### Screening of aluminium-doped crystals for a given substitution energy

Calculations with PET-OMAD-S in UPET are made for one candidate at a time to find which of 10 aluminium-doped crystals has a substitution energy of -5.7 eV to within 0.1 eV.

For each candidate, the change in volume per atom from earlier calculations is as follows.

<table>
<tr><th>candidate</th><th>crystal structure</th><th>defect</th><th>change in volume (%)</th></tr>
<tr><td>GaInAsP</td><td>R3m</td><td>Al-doped, cell of 28 atoms</td><td>0.0</td></tr>
<tr><td>GaInAu</td><td>half-Heusler</td><td>Al-doped, cell of 24 atoms</td><td>-1.8</td></tr>
<tr><td>SiGeSn2</td><td>P3m1</td><td>Al-doped, cell of 32 atoms</td><td>0.1</td></tr>
<tr><td>Si5Ge</td><td>P3m1</td><td>Al-doped, cell of 36 atoms</td><td>0.6</td></tr>
<tr><td>Si5Ge3</td><td>Pm</td><td>Al-doped, cell of 32 atoms</td><td>0.9</td></tr>
<tr><td>TiN</td><td>rock salt</td><td>Al-doped, cell of 32 atoms</td><td>-0.4</td></tr>
<tr><td>LaHg</td><td>P4/mmm</td><td>Al-doped, +3% biaxial strain in the (001) plane, cell of 32 atoms</td><td>-0.6</td></tr>
<tr><td>SiGe2Sn</td><td>P3m1</td><td>Al-doped, cell of 36 atoms</td><td>-1.1</td></tr>
<tr><td>TaGa3</td><td>I4/mmm</td><td>Al-doped, cell of 36 atoms</td><td>0.0</td></tr>
<tr><td>TiIrO4</td><td>Cmmm</td><td>Al-doped, cell of 24 atoms</td><td>-2.1</td></tr>
</table>

In earlier results for aluminium-doped crystals, changes in volume per atom and substitution energies mostly moved in the same direction: a larger change in volume per atom, a higher substitution energy. This trend guides the selection here.

The first candidate is Al-doped Si5Ge3. Its substitution energy comes out as 0.4 eV.

The value exceeds the target. Next is Al-doped TiIrO4, which has a smaller change in volume per atom (-2.1 %). Result: -5.7 eV.

This is the crystal that was looked for, and the search ends.